**A search for a set ionisation energy across sheets that contain chlorine**

The task is to find which of 15 sheets that contain chlorine has an ionisation energy of 8.37 eV, within 0.07 eV. We calculate the ionisation energy one candidate at a time with LDA in GPAW. The crystal structures come from an earlier relaxation with PBE+D3(BJ). For each candidate, the band gap is known from earlier calculations and appears in the following table.

| candidate | form | band gap (eV) |
|---|---|---|
| CdHgCl4 | 2 layers | 2.45 |
| MgCl2 | 2 layers | 5.60 |
| MgCdCl4 | single layer | 4.09 |
| MgZnCl4 | 2 layers | 4.23 |
| TiCdCl6 | single layer | 1.92 |
| AlAgCl4 | 2 layers | 2.80 |
| ZnCdCl4 | 3 layers | 3.62 |
| CdCl2 | turned 180°, Cl over Cd | 3.54 |
| ZrTiN2Cl2 | 2 layers | 1.02 |
| TiNiCl6 | 2 layers | 1.01 |
| MnPbI2Cl2 | 2 layers | 1.49 |
| InAgCl4 | 2 layers | 1.72 |
| ZnCd2Cl6 | single layer | 3.94 |
| BiClO | single layer | 2.55 |
| AlGaCl6 | single layer | 3.74 |

Earlier results show a trend within sheets that contain chlorine. A larger band gap mostly comes with a higher ionisation energy, which points to the next candidate.

1. The search begins with MgZnCl4. Its ionisation energy comes out at 8.06 eV.
2. To raise the value, we pick a crystal with a larger band gap, MgCl2 at 5.60 eV. It gives 8.36 eV.

This crystal satisfies the target of 8.37 eV within the tolerance, and the search closes after two runs.